There are 11 crystals that contain hafnium to choose from, and the target is an elastic constant C12 of 142.40 GPa, within 3.00 GPa. Each candidate gets its own MACE-MPA-0+D3(BJ) calculation in MACE. As a starting point, here is the mean nearest-neighbour distance of each candidate from earlier calculations.

| candidate | structure | mean nearest-neighbour distance (Å) |
|---|---|---|
| HfGeO4 | P-42_1m | 1.936 |
| HfZnCdGeO6 | R3 | 1.974 |
| HfSiC2 | P6_3mc | 1.973 |
| HfO2 | P4_2/nmc | 2.063 |
| Sr2HfSnO6 | P4/m | 2.177 |
| KLaHf2O6 | P4/mmm | 2.208 |
| HfTiPb2O6 | P4mm | 2.060 |
| Hf2TiSnO8 | I-42m | 1.985 |
| NaLaHf2O6 | P4/mmm | 2.199 |
| HfTiPb2O6 | P4/mmm | 2.153 |
| HfZn2SnO6 | R3 | 1.999 |

Among crystals that contain hafnium, a larger mean nearest-neighbour distance has mostly gone together with a lower elastic constant C12 in earlier results, and that pattern guides the search.

1. The search starts with HfZn2SnO6, which gives 111.51 GPa.
2. Below the target, then. Next in line is HfGeO4, chosen for its smaller mean nearest-neighbour distance of 1.936 Å, and it gives 170.29 GPa.
3. The last two points suggest, along a straight line, a mean nearest-neighbour distance near 1.966 Å. Among those left, HfSiC2 is closest at 1.973 Å, and its result is 143.36 GPa.

This crystal fits, and the search ends here.